### Mean nearest-neighbour distance of NbWS4 (single layer) as a function of share of S replaced by Te

Task: find the share of S replaced by Te that brings the mean nearest-neighbour distance of NbWS4 (single layer) to 2.5785 Å (tolerance 0.0200 Å). Method: PET-OMAD-S, program: UPET. Admissible settings: 0, 25, 50, 75 and 100 %. No intermediate values can be computed.

At 0 %, the first run yields 2.4142 Å. The first run used a setting at one end of the range, and its value was too low. Only settings on one side remain, so the next run uses 25 %. It gives 2.4695 Å. The linear estimate from the last two runs is about 74 %. The next run is at the nearest setting, 75 %, and gives 2.5818 Å. This meets the target 2.5785 Å within the tolerance. The search ends, having taken three runs.